The question is at which shear strain between [010] and [001] the mean nearest-neighbour distance of TiMo2Si6 (C222) reaches 2.512 Å, within 0.001 Å. I approached it with PET-MAD-S 1.6 calculations in UPET. No settings other than 0, +1.5, +3 and +4.5 % can be used for the runs.

At 0 %, the calculation gives 2.518 Å.

An extreme setting was used first, and the value it produced is too high. The remaining options are all on one side, so the next run is at +3 %, with the result 2.512 Å. That is close enough to the target of 2.512 Å, and the search concludes after two runs.